The question is at which pressure the density of SiC (P6_3mc) comes to 3.22 g/cm³ to within 0.01 g/cm³. It is answered by calculations with PBEsol in VASP 6.6.1. Only the settings 0, 4, 8 and 12 GPa are available for the calculations.

First setting: 12 GPa. Result: 3.38 g/cm³. The current result is too high. It is known that pressure raises the density, so the search moves to 8 GPa, where the value is 3.33 g/cm³. On a linear estimate the target lies at about -0.8 GPa. Of the settings available, 0 GPa is nearest. It gives 3.22 g/cm³. This is within the tolerance, and the search ends.